On the pressure required for a given lattice parameter a of MgTiO3 (R-3)

This problem asks for the pressure that brings the lattice parameter a of MgTiO3 (R-3) to 5.0304 Å, within 0.0030 Å. Each run is a PET-OMAD-S calculation in UPET. Only the settings 0, 2.5, 5 and 7.5 GPa are available for the runs.

A first run is made at 0 GPa. It gives 5.0507 Å.

It is known that pressure usually shortens the lattice parameters. As the value so far is too high, the next setting lies on the side this indicates, and the run at 2.5 GPa gives 5.0309 Å. This is within the tolerance, and the search ends here.